The task is to pick from 14 crystals that contain calcium the one whose linear thermal expansion coefficient at 300 K comes within 0.40 ×10⁻⁶/K of 18.96 ×10⁻⁶/K. Calculations with PET-OMAD-S in UPET are run for one candidate at a time.

From earlier calculations we have the bulk modulus for each candidate. These values are shown below.

| candidate | structure | bulk modulus (GPa) |
|---|---|---|
| BaCa3S4 | Pm-3m | 55.0 |
| CaPb3S4 | Pm-3m | 54.3 |
| Ca2As | I4/mmm | 41.2 |
| NaCaP | P-62m | 43.0 |
| CaRh2P2 | I4/mmm | 140.2 |
| Ca2PBr | R-3m | 36.4 |
| Sr3CaF8 | Pm-3m | 73.7 |
| Ca2CdPd2 | Immm | 64.7 |
| CaMgSi2O6 | R-3 | 138.9 |
| CaAlSiH | P3m1 | 55.2 |
| Sr3CaTe4 | Pm-3m | 34.5 |
| CsCaF3 | cubic perovskite | 52.6 |
| CaTe | rock salt | 42.0 |
| CaMg2Bi2 | P-3m1 | 35.4 |

For crystals that contain calcium, earlier results indicate that bulk modulus and linear thermal expansion coefficient at 300 K mostly run against each other. A higher bulk modulus tends to mean a smaller value of linear thermal expansion coefficient at 300 K, and we let this steer the search.

We start with Ca2CdPd2, for which the calculation gives 13.67 ×10⁻⁶/K. We are below the target and therefore move to a lower bulk modulus. For Sr3CaTe4, at 34.5 GPa, we find 21.05 ×10⁻⁶/K. If the last two results are joined by a straight line, the target falls at a bulk modulus of about 43.1 GPa. The remaining candidate closest to this is NaCaP, with 43.0 GPa, and we find 21.68 ×10⁻⁶/K. This time the rule of thumb fails: NaCaP lies further from the target than before, so the bulk modulus cannot be all that counts. The search continues. Since the result is too high, we choose CaAlSiH, whose bulk modulus of 55.2 GPa is higher. The calculation gives 17.68 ×10⁻⁶/K. A straight line through the last two results puts the target at a bulk modulus of about 51.3 GPa. Of the candidates left, CsCaF3 comes nearest with 52.6 GPa, and it gives 18.60 ×10⁻⁶/K. We have therefore found the crystal we were looking for, after five runs in total.